**Matching a wanted minimum direct gap within crystals that contain oxygen**

Which of 11 crystals that contain oxygen has a minimum direct gap of 5.26 eV, within 0.10 eV? The minimum direct gap is calculated with LDA+U in Quantum ESPRESSO, one candidate at a time. The mean atomic mass of each candidate is already known. The table lists it.

```
candidate,structure,mean atomic mass (u)
MgZn3O4,Pm,35.6
Mg2SiO4,spinel,20.1
Mg5CdO6,P-6m2,27.5
MgZnO2,Pmmn,30.4
MgZnO2,P3m1,30.4
Ti2CO2,I-4m2,27.9
MgZnO2,R-3m,30.4
ZnGeO2,Cmmm,42.5
TiGeO4,Cmmm,30.7
CaTiO3,cubic perovskite,27.2
ZnO,wurtzite,40.7
```

The choice follows a trend seen in earlier results for crystals that contain oxygen. Those with a higher mean atomic mass mostly have a smaller minimum direct gap.

For MgZnO2 (Pmmn), the first candidate, the minimum direct gap is 3.40 eV. This lies below the target. We therefore try Mg2SiO4, whose mean atomic mass is lower, at 20.1 u. Its result is 5.32 eV. This is the crystal that was looked for. The search took two runs.